Searching films that contain gadolinium for a target surface energy

To find which of 9 films that contain gadolinium reaches a surface energy of 0.77 J/m² within 0.02 J/m², the candidates are calculated one after another with SevenNet at the SevenNet-0 level.

For each of the candidates, the mean nearest-neighbour distance has already been calculated in earlier work, and these values are collected in the table below.

```
candidate       crystal structure    film  mean nearest-neighbour distance (Å)
NaGdSeS(11-20)                R3m   8.1 Å                                2.731
GdN(001)                rock salt   9.8 Å                                2.363
GdYN2(110)                 P4/mmm   7.3 Å                                2.427
Gd2SeO2(10-11)              P-3m1   6.0 Å                                2.309
GdGaO3(001)                  C2/m   5.8 Å                                1.934
Gd2O3(0001)                 P-3m1  17.5 Å                                2.326
GdB12(001)                  Fm-3m   7.5 Å                                1.714
KGdS2(11-20)                 R-3m   8.1 Å                                2.793
GdPd2P2(100)               I4/mmm   8.2 Å                                2.464
```

Earlier results for films that contain gadolinium show that those with a larger mean nearest-neighbour distance mostly have a lower surface energy, and this trend guided the choice of candidates. Calculated first, Gd2SeO2(10-11) has a surface energy of 1.16 J/m². Too high a result leads next to GdYN2(110), whose mean nearest-neighbour distance of 2.427 Å is larger, and the calculation gives 0.88 J/m². A straight line through the last two results puts the target at a mean nearest-neighbour distance of about 2.473 Å. Of the remaining candidates, GdPd2P2(100) comes nearest with 2.464 Å, and it gives 0.78 J/m². This crystal is therefore the one that was sought, and the search ended there.